For LuOs2 (P6_3/mmc), the lattice parameter c depends on the share of Lu replaced by Sc. The aim is to find the setting that gives 8.713 Å within a tolerance of 0.009 Å, and PBE calculations in CP2K are used for this. Only a limited set of settings is available for the calculations, namely 0, 25, 50, 75 and 100 %.

The first run, at 75 %, gives 8.609 Å. This is too low, and from a single run the direction of the next step cannot be known. A second run is therefore made at 100 %, giving 8.557 Å. A straight-line estimate from the last two runs gives approximately 25 %. The nearest possible setting, 25 %, is taken, and a value of 8.710 Å results. This is within the tolerance, and the search is ended.